**Matching a set value of formation energy in a screen of crystals of four elements**

It was to be determined which of 17 crystals of four elements has a formation energy of -2.853 eV/atom within 0.100 eV/atom. Candidates were calculated one after the other using CP2K at the PBEsol level.

The candidates are listed below together with their mean nearest-neighbour distance, taken from earlier calculations.

```
candidate          mean nearest-neighbour distance (Å)
ZrHf2CN (R3m)                                     2.22
AlGaHgS4 (I-4)                                    2.32
Al5Ni3CuRu (P4mm)                                 2.52
Hf3Rh3Si2Ge (P-6)                                 2.56
Ta3SbN4O4 (Cm)                                    1.94
Hf2SiSnO8 (I-4m2)                                 1.85
Sr4TiSnO8 (C2/m)                                  2.12
BaHf2PbO6 (Pmm2)                                  2.20
W2MoSi4Ge2 (Cm)                                   2.60
Ca2TaBiO6 (C2/m)                                  2.09
TiCrCN (Cm)                                       2.06
Zn4SiSnO8 (F-43m)                                 1.90
CoPt3Si3Ge (Pm)                                   2.37
Ru2MoSi4Ge2 (Cm)                                  2.49
ZrTiPb2O6 (Pmm2)                                  2.06
Cs4VGaCl12 (R-3m)                                 2.57
Mg2HfTiO6 (R3)                                    1.97
```

For crystals of four elements, it was found earlier that the formation energy is mostly higher where the mean nearest-neighbour distance is larger. This trend is used in selecting candidates. For ZrHf2CN, calculated first, the result was -1.215 eV/atom. Since the last result was too high, a candidate with a smaller mean nearest-neighbour distance was taken. For Hf2SiSnO8 (1.85 Å), -2.786 eV/atom was obtained. The target of -2.853 eV/atom is thus met within the tolerance, and the search is concluded after two runs.